Using PBEsol calculations in VASP, one crystal at a time, we look among 14 films that contain germanium for a work function of 3.725 eV, within 0.040 eV.

For each candidate, the mean nearest-neighbour distance has been calculated before, and we gather these values in the table below.

| candidate | crystal structure | film | mean nearest-neighbour distance (Å) |
|---|---|---|---|
| PdPtGe2(100) | Pmn2_1 | 5.5 Å | 2.459 |
| BaIn2SiGe(100) | I4mm | 6.9 Å | 2.869 |
| W3Si5Ge(010) | Cm | 6.8 Å | 2.529 |
| V2Ni3Pt3Si3Ge(110) | – | 7 Å, V at the surface | 2.358 |
| NiPtGe2(010) | Pmc2_1 | 17.9 Å | 2.392 |
| TiNbGe2(010) | Cmmm | 4.7 Å | 2.606 |
| Pd2SiGe(100) | Pmn2_1 | 6.9 Å | 2.406 |
| CeNi2Ge2(100) | I4/mmm | 8.2 Å | 2.434 |
| CoNiSiGe(010) | Pmc2_1 | 11.6 Å | 2.264 |
| GaInAu2Ge(0001) | – | 13 Å, Ge at the surface | 2.617 |
| NiRuSiGe(100) | P2_1 | 4.6 Å | 2.340 |
| NbGe2(0001) | P6_222 | 11.3 Å | 2.622 |
| WSiGe(110) | I4mm | 9.2 Å | 2.544 |
| PtGe(001) | Pnma | 9.1 Å | 2.485 |

For films that contain germanium, earlier results indicate that mean nearest-neighbour distance and work function mostly run against each other. A larger mean nearest-neighbour distance tends to mean a smaller value of work function, and we let this steer the search. We start with PdPtGe2(100), for which the calculation gives 4.635 eV. Since the result is too high, we choose BaIn2SiGe(100), whose mean nearest-neighbour distance of 2.869 Å is larger. The calculation gives 3.746 eV. With this result the search ends, since the crystal matches the target of 3.725 eV.